Using UPET with PET-MAD-S 1.6, I determine at which biaxial strain in the (0001) plane the strain normal to the plane of Lu2YSc3O9 (P3m1) is 1.725 %, to within 0.300 %. I can run the calculations only at the following settings: -3, -1.5, +1.5 and +3 %.

I start at -3 %. The result is 3.399 %. So far the value is too high. It is known that a crystal that is stretched in a plane usually gets thinner across it. I therefore choose -1.5 % as the next setting and obtain 1.648 %. This is within the tolerance, so I stop here.